The aim is to find, among 10 crystals that contain potassium, a crystal whose band gap is 2.10 eV to within 0.20 eV. Candidates are calculated one after another using rVV10 in VASP. All calculations start from geometries previously relaxed with PBEsol.

The mean atomic mass of each candidate is already known and is listed below.

| candidate | structure | mean atomic mass (u) |
|---|---|---|
| KAsF6 | R-3 | 28.5 |
| KScTi2O6 | Amm2 | 27.6 |
| K2HgCl2F2 | I4/mmm | 55.4 |
| K2MgCl2F2 | I4/mmm | 30.2 |
| K2TaNbO6 | Pm | 44.8 |
| K2TaBiO6 | Amm2 | 56.4 |
| KLaBrN | R3m | 68.0 |
| KScNb2O6 | Amm2 | 36.6 |
| K2CdCl2F2 | I4/mmm | 42.8 |
| K2ZnCl2F2 | I4/mmm | 36.1 |

The selection is guided by a trend seen in earlier results for crystals that contain potassium: those with a higher mean atomic mass tend to have a smaller band gap.

For the first candidate, K2CdCl2F2, the band gap comes out as 3.34 eV.

The last value being too high, K2HgCl2F2 follows, with a higher mean atomic mass of 55.4 u. It returns 1.72 eV.

Since the value falls short of the target, the next candidate has a lower mean atomic mass. This is K2TaNbO6 (44.8 u), which yields 2.01 eV.

This crystal therefore meets the requirement, and the search concludes after three runs.